## Screening cadmium-doped crystals by substitution energy

We search 8 cadmium-doped crystals for a substitution energy of 3.383 eV, within 0.100 eV, calculating one candidate at a time with PBE in VASP 6.6.1. Previous calculations supply the change in volume per atom for all candidates, which the table shows.

| candidate | crystal structure | defect | change in volume (%) |
|---|---|---|---|
| In3Sb2P | P3m1 | Cd-doped, cell of 24 atoms | -0.71 |
| AlIn2As2P | P3m1 | Cd-doped, cell of 24 atoms | -0.32 |
| AlFe3 | Fm-3m | Cd-doped, cell of 32 atoms | 2.10 |
| LiAg2Sn | Heusler | Cd-doped, cell of 32 atoms | 1.01 |
| NaCrO2 | C2/m | Cd-doped, cell of 32 atoms | 2.46 |
| AlGa3O6 | R3 | Cd-doped, cell of 40 atoms | 3.60 |
| Na3InO2 | Pmmm | Cd-doped, cell of 24 atoms | 0.27 |
| Sc2GaN3 | P-3m1 | Cd-doped, cell of 24 atoms | 3.05 |

Earlier results for cadmium-doped crystals show that those with a larger change in volume per atom mostly have a higher substitution energy. We use this to guide the choice.

For Cd-doped In3Sb2P, our first candidate, the substitution energy is 0.407 eV. Since the value lies below the target, we move to a larger change in volume per atom and take Cd-doped AlFe3, at 2.10 %. It yields 2.465 eV. The last two results, on a straight line, place the target at a change in volume per atom near 3.35 %. Cd-doped AlGa3O6 lies closest with 3.60 % and gives 7.293 eV. A straight line through the last two results puts the target at a change in volume per atom of about 2.39 %. Of the candidates left, Cd-doped NaCrO2 comes nearest (2.46 %), and it gives 3.487 eV. The four runs do not produce a match. We expect the wanted crystal to have a change in volume per atom between 2.10 % and 2.46 %, based on the results so far and the guiding rule, yet no untried candidate falls between these values. The closest result remains 3.487 eV, for Cd-doped NaCrO2.